Problem: find the strain along [0001] under uniaxial stress for which the transverse strain of Ge3Sn (R3m) is 0.3 %, within 0.1 %. Method: calculations with PET-MAD-S 1.6, carried out in UPET. The available settings are -2, -1, +1 and +2 %, and no other values can be run.

At +1 %, the first calculation gives -0.3 %.

The value so far is too low. Since a crystal that is stretched in one direction usually shrinks across it, the next setting to try is -2 %, which gives 0.5 %.

From a straight line through the two latest points, the target should be near -1.2 %. At -1 %, the nearest possible setting, we get 0.2 %.

No more runs are needed, since this result is within the tolerance of the target.